Finding a chosen maximum zone-centre phonon frequency without LO shift in one of the crystals of the CsCl type

The task is to find a crystal with a maximum zone-centre phonon frequency without LO shift of 86.1 cm⁻¹, within 4.0 cm⁻¹, among 16 crystals of the CsCl type. Calculations run one by one with MACE-MPA-0 in MACE.

Known volumes per atom from earlier calculations, listed by candidate:

```
candidate  volume per atom (Å³)
YAu                       23.50
IrSi                      13.28
LiZr                      18.81
TiAg                      17.78
NbCo                      14.63
AgMo                      17.10
SrTl                      34.94
NiPd                      13.36
AlPt                      14.58
ScPt                      17.89
TiCu                      14.60
InRh                      16.97
TiAu                      17.48
LuAg                      22.71
MnPd                      15.20
FeNi                      11.75
```

Among crystals of the CsCl type, a larger volume per atom mostly goes with a lower maximum zone-centre phonon frequency without LO shift. This is known from earlier results. The search uses it to pick candidates.

Candidate 1 is NbCo. The calculated maximum zone-centre phonon frequency without LO shift is 128.3 cm⁻¹. Too high. So the next pick has a larger volume per atom. ScPt, with 17.89 Å³, gives 147.5 cm⁻¹. ScPt went the wrong way. So the volume per atom alone does not decide the result. The search continues. Since the value is too high, the search moves to a larger volume per atom. The choice is YAu (23.50 Å³), which gives 88.3 cm⁻¹. This is the crystal that was looked for. The search ends here.